Films with (11-20) faces with a target surface energy: a computational search

Among 10 films with (11-20) faces, we seek one with a surface energy of 1.204 J/m² within 0.040 J/m². The surface energy is calculated for one candidate at a time with PET-MAD-S 1.6 in UPET.

Earlier calculations provide the mean nearest-neighbour distance for every candidate, as summarised in the following table.

```json
[
  {"candidate": "Si2GeC(11-20)", "crystal structure": "R3m", "film": "8.8 Å", "mean nearest-neighbour distance (Å)": 2.001},
  {"candidate": "Zn3BeSeS3(11-20)", "crystal structure": "R3m", "film": "7.5 Å", "mean nearest-neighbour distance (Å)": 2.212},
  {"candidate": "Al3Ga2SbAs4(11-20)", "crystal structure": "R3m", "film": "8.2 Å", "mean nearest-neighbour distance (Å)": 2.453},
  {"candidate": "Li2BrCl(11-20)", "crystal structure": "P3m1", "film": "12.0 Å", "mean nearest-neighbour distance (Å)": 2.365},
  {"candidate": "BaSrF4(11-20)", "crystal structure": "R-3m", "film": "6.5 Å", "mean nearest-neighbour distance (Å)": 2.485},
  {"candidate": "AlGaIn2N4(11-20)", "crystal structure": "R3m", "film": "8.3 Å", "mean nearest-neighbour distance (Å)": 1.956},
  {"candidate": "LiCdSn(11-20)", "crystal structure": "P6_3/mmc", "film": "4.8 Å", "mean nearest-neighbour distance (Å)": 2.892},
  {"candidate": "CuAgCl2(11-20)", "crystal structure": "P3m1", "film": "5.9 Å", "mean nearest-neighbour distance (Å)": 2.319},
  {"candidate": "Ge3C(11-20)", "crystal structure": "P3m1", "film": "5.4 Å", "mean nearest-neighbour distance (Å)": 2.078},
  {"candidate": "Ga2InSb2P(11-20)", "crystal structure": "P3m1", "film": "4.3 Å", "mean nearest-neighbour distance (Å)": 2.499}
]
```

Earlier results for films with (11-20) faces show that those with a larger mean nearest-neighbour distance mostly have a lower surface energy. This tendency guides the choice of candidates.

Calculation of the surface energy of Ga2InSb2P(11-20), the first candidate, gives 0.381 J/m².

This result is too low, so a crystal with a smaller mean nearest-neighbour distance is chosen next: Si2GeC(11-20), with a mean nearest-neighbour distance of 2.001 Å. It gives 1.227 J/m².

This identifies the crystal sought, and no further candidates need to be examined.